This search looks among 15 films with (001) faces that contain silicon for a work function of 3.488 eV within 0.060 eV. Candidates are taken one by one, and each is calculated with PBEsol in VASP.

The following table collects the mean nearest-neighbour distance of the candidates, as obtained in earlier calculations.

```
candidate         crystal structure                     film  mean nearest-neighbour distance (Å)
Ba3AgPt2Si3(001)                  –  10 Å, Ag at the surface                                2.629
Ru2Si(001)                     Pnma                   14.8 Å                                2.424
MnSi(001)                     P2_13                    4.5 Å                                2.336
ZrSi2(001)                     Fddd                    4.5 Å                                2.506
CaSi(001)                      Cmcm                    9.7 Å                                2.728
HfSi2(001)                     Cmcm                    7.3 Å                                2.509
MoSi2(001)                   I4/mmm                   11.7 Å                                2.543
CoIrSi2(001)                   P2_1                    4.6 Å                                2.314
SrSiP(001)                        –   9 Å, Si at the surface                                2.397
HfNi2Si(001)                   Pmma                   12.1 Å                                2.401
CoSi(001)                     P2_13                    8.8 Å                                2.289
WSi2(001)                    I4/mmm                   15.6 Å                                2.566
Ir2SiO6(001)                      –  10 Å, Si at the surface                                1.793
PdSi(001)                      Pnma                   12.2 Å                                2.420
OsSi(001)                     P2_13                    7.1 Å                                2.388
```

The choice is guided by earlier results for films with (001) faces that contain silicon, in which a larger mean nearest-neighbour distance mostly goes with a smaller work function.

First, PdSi(001) is calculated, with a result of 4.620 eV. The value is too high. CaSi(001), whose mean nearest-neighbour distance is larger at 2.728 Å, comes next and gives 3.458 eV. This crystal meets the target within the tolerance, and no further candidates need to be checked.